Problem: which of 15 point defects in crystals that contain oxygen has a change in volume per atom of 2.13 %, within 0.20 %? The change in volume per atom is calculated for one candidate at a time with SevenNet-l3i5 in SevenNet. The distance to the site's neighbours of each candidate is known from earlier calculations and is listed in the table below.

| candidate | crystal structure | defect | mean distance to neighbours (Å) |
|---|---|---|---|
| Si3GeO8 | Cmmm | 12.5% N | 1.8214 |
| MgZn3O4 | P3m1 | 16.7% Li | 2.0223 |
| IrO2 | P4_2/mnm | N-doped, cell of 24 atoms | 1.9649 |
| Mg2GeSnO6 | R3 | Al-doped, cell of 40 atoms | 1.9662 |
| CaWO4 | I4_1/a | Mo-doped, cell of 24 atoms | 1.8081 |
| CaTa4O11 | P6_322 | Zr-doped, cell of 32 atoms | 2.1122 |
| BaCaTi2O6 | Amm2 | N-doped, cell of 30 atoms | 1.8866 |
| Mg4Zn3O7 | R-3m | 11.1% In | 2.2260 |
| LaInO3 | Pnma | 4.17% P | 2.6167 |
| BaTaO3 | R-3m | 14.3% La, −2% biaxial strain in the (111) plane | 2.2984 |
| CdSnO3 | Pnma | Ga-doped, cell of 40 atoms | 2.0574 |
| LaLuY2O6 | P3m1 | Zr-doped, cell of 30 atoms | 2.1066 |
| Na3VO4 | I-42m | Sn-doped, +2.4% biaxial strain in the (001) plane, cell of 32 atoms | 1.9826 |
| Mg3ZnO4 | Cmmm | 8.33% Sb, −1% biaxial strain in the (001) plane | 2.2938 |
| WO3 | P4/nmm | Se-doped, cell of 32 atoms | 1.8042 |

Since earlier results for point defects in crystals that contain oxygen show that a larger distance to the site's neighbours mostly comes with a larger change in volume per atom, the distance to the site's neighbours serves as a guide.

A first calculation on Zr-doped LaLuY2O6 returns -0.94 %. To bring the value up, the next candidate has a larger distance to the site's neighbours: BaTaO3 with 14.3% La (2.2984 Å). It returns 3.73 %. By a straight line through the two latest results, the target lies near a distance to the site's neighbours of 2.2327 Å. Trying Mg4Zn3O7 with 11.1% In (2.2260 Å) gives 2.71 %. Drawing a straight line through the last two points suggests a distance to the site's neighbours of roughly 2.1848 Å. We take Zr-doped CaTa4O11, with 2.1122 Å, and obtain 2.26 %. Since this crystal meets the target, the search is complete after four runs.